## Ba2YInSe5 (Cmc2_1) and biaxial strain in the (001) plane: a step-by-step search for a wanted density

Here we search for the biaxial strain in the (001) plane that brings the density of Ba2YInSe5 (Cmc2_1) to 5.06 g/cm³, to within 0.01 g/cm³. Each trial is a calculation with r2SCAN in VASP. Only 0, +1.5, +3 and +4.5 % are available as settings for the runs, and any answer must be chosen from among them.

We begin with a first run at 0 %, which gives 5.30 g/cm³. Because the current value is too high, we need to push it the other way. Here a basic physical fact helps: stretching a crystal usually lowers its density. Following it, we choose +3 % and obtain 5.14 g/cm³.

From a linear estimate based on the latest two runs, the target should be reached at about +4.5 %. We choose +4.5 % as the nearest setting and obtain 5.06 g/cm³. The result lies within the tolerance, which means the search is finished. Reaching 5.06 g/cm³ took three runs.

For reference, here are all of these runs again, in the order they were made.

<table>
<tr><th>strain (%)</th><th>density (g/cm³)</th></tr>
<tr><td>0</td><td>5.30</td></tr>
<tr><td>3</td><td>5.14</td></tr>
<tr><td>4.5</td><td>5.06</td></tr>
</table>